**PbS (rock salt): work function controlled by thickness of a film with (110) faces**

At which thickness of a film with (110) faces does PbS (rock salt) attain a work function of 4.32 eV, to within 0.01 eV? This was determined from PBEsol calculations performed with the unnamed plane-wave code. Calculations are available only at the following settings: 6.3, 10.4, 14.6 and 18.8 Å.

The search started at 10.4 Å with a result of 4.26 eV.

As the result lies below the target and a single run does not indicate which way to proceed, we tried 14.6 Å, which gives 4.22 eV.

Since the last step increased the deviation, we turned to the other side, at 6.3 Å, which gives 4.32 eV.

With the target of 4.32 eV reproduced within the tolerance, the search is complete.